A surface energy of 2.94 J/m², to within 0.10 J/m², is sought among 9 films with (10-10) faces. One candidate at a time is calculated with r2SCAN in VASP.

Earlier calculations have given the mean nearest-neighbour distance for every candidate. These values are collected below.

```
candidate       crystal structure    film  mean nearest-neighbour distance (Å)
ScAgGe(10-10)               P-62m   7.9 Å                                 2.68
ZrAlNi(10-10)               P-62m  11.8 Å                                 2.54
NiSe(10-10)             NiAs type  12.7 Å                                 2.45
Cu2Ag(10-10)                P-3m1   4.7 Å                                 2.49
Sc2Al(10-10)             P6_3/mmc  16.8 Å                                 2.89
AgPtBi2(10-10)              P-3m1   3.8 Å                                 2.78
CsICl2(10-10)                R-3m   3.6 Å                                 2.75
Nb6C5N(10-10)               P-31m   4.6 Å                                 2.06
Sc2CO(10-10)                 R-3m   5.6 Å                                 2.09
```

Earlier results for films with (10-10) faces show that a larger mean nearest-neighbour distance mostly goes with a lower surface energy. This is used to guide the choice of candidates.

For Cu2Ag(10-10), the first candidate, a surface energy of 1.32 J/m² is calculated. As the value lies below the target, Nb6C5N(10-10) is selected, having a smaller mean nearest-neighbour distance of 2.06 Å. It gives 3.39 J/m². A straight line through the last two results puts the target at a mean nearest-neighbour distance of about 2.15 Å. Of the remaining candidates, Sc2CO(10-10) comes nearest (2.09 Å) and gives 2.89 J/m². The target, 2.94 J/m², is met by this crystal, which is therefore the one sought.